The question is which of 11 crystals of three elements has an effective electron mass of 0.195 mₑ, within 0.030 mₑ. To answer it, the effective electron mass is calculated with PBE in VASP, one candidate after the other. Below, the band gap of each candidate is given as found in earlier calculations.

```
candidate,structure,band gap (eV)
TiFeTe,half-Heusler,1.0
MgSiP2,I-42d,1.4
Ga2InN3,P6_3mc,0.5
Sc5InN6,Cm,1.1
TaBiO4,I4_1/a,3.4
Ba4Se3S,Pm-3m,2.1
K4SnS4,P-43m,1.8
Na3PSe4,P-42_1c,1.1
SrCaSi,Pnma,0.4
Ag2ICl,R-3m,0.6
Ag2CO3,C2/c,1.5
```

Earlier results for crystals of three elements show that those with a larger band gap mostly have a larger effective electron mass. This guides the choice of candidates.

We start with Ba4Se3S, which gives 0.427 mₑ.

Since the value is too high, we turn to Ag2CO3, with a smaller band gap of 1.5 eV. The result is 0.932 mₑ.

Contrary to the rule of thumb, Ag2CO3 took the value further from the target. The band gap is clearly not all that counts, and the search continues. Since the value is too high, we turn to SrCaSi, with a smaller band gap of 0.4 eV. The result is 0.207 mₑ.

This is the crystal that was sought, and no further candidates need to be checked.